Finding the pressure at which Be (hcp) reaches a chosen maximum zone-centre phonon frequency without LO shift

Calculations with PBEsol in VASP 6.6.1 are used to find out which pressure brings the maximum zone-centre phonon frequency without LO shift of Be (hcp) to 731.41 cm⁻¹, to within 5.00 cm⁻¹. Calculations can only be carried out at the following settings: 0, 4, 8, 12 and 16 GPa.

A first run is made at 0 GPa, and it gives 699.34 cm⁻¹.
Since the first result was too low and it came from the setting at the very end of the range, the search had to move in the only direction left. This led to 8 GPa, which gave 755.54 cm⁻¹.
Drawing a straight line through the last two results puts the target at about 4.6 GPa. The closest available setting is 4 GPa, and there the value is 728.46 cm⁻¹.
This is within the tolerance of the target, so the search ends here.